### Screening crystals that contain gallium for a target effective electron mass

Calculations with PBEsol in VASP are used to identify which of 9 crystals that contain gallium has an effective electron mass of 0.46 mₑ, within 0.02 mₑ. The candidates are treated one at a time. The following table lists the band gap of the candidates, taken from earlier calculations.

<table>
<tr><th>candidate</th><th>structure</th><th>band gap (eV)</th></tr>
<tr><td>La2AlGaO6</td><td>P4/mcc</td><td>3.4</td></tr>
<tr><td>ScAlGa2N4</td><td>P2/m</td><td>1.3</td></tr>
<tr><td>KNaGa2O4</td><td>P1</td><td>3.0</td></tr>
<tr><td>Y3AlGa3InN8</td><td>C222</td><td>1.7</td></tr>
<tr><td>Sc4Ga2Ge3O15</td><td>Cc</td><td>3.6</td></tr>
<tr><td>GaBP2</td><td>R3m</td><td>0.3</td></tr>
<tr><td>YAl2Ga5O12</td><td>R3</td><td>3.0</td></tr>
<tr><td>Ga2CdSiAs4</td><td>I-42m</td><td>0.3</td></tr>
<tr><td>Ga5As4P</td><td>Imm2</td><td>0.7</td></tr>
</table>

In earlier results for crystals that contain gallium, the band gap and the effective electron mass mostly rise together: a larger band gap goes with a larger effective electron mass. This is used to select candidates.

The search begins with YAl2Ga5O12, which gives 0.29 mₑ.

The result lies below the target. Moving to a larger band gap, the next candidate is Sc4Ga2Ge3O15, at 3.6 eV, and it gives 0.46 mₑ.

The search is complete, since this crystal meets the target, 0.46 mₑ.